At which pressure would the band gap of BiFeO3 (R3c) come to 1.756 eV, within 0.010 eV? This was determined by r2SCAN calculations in VASP 6.6.1. The set of settings at which runs could be made was restricted to 0, 2, 4 and 8 GPa.

At 0 GPa, the first run gave 1.852 eV. A value that was too high came from the first run, which had used the setting at the end of the range. The search therefore continued with 2 GPa on the only side left, and this run gave 1.820 eV. The change was in the right direction but too small. A run further on, at 8 GPa, gave 1.716 eV. A straight line through the last two runs reached the target at about 5.7 GPa. The nearest setting available was 4 GPa, which gave 1.784 eV. The search ended without a setting that met the tolerance. The target of 1.756 eV lay between the results for the neighbouring settings 4 GPa and 8 GPa, but neither was close enough. The closer of the two was 4 GPa, with 1.784 eV. A straight line between the two results reached the target at about 5.6 GPa.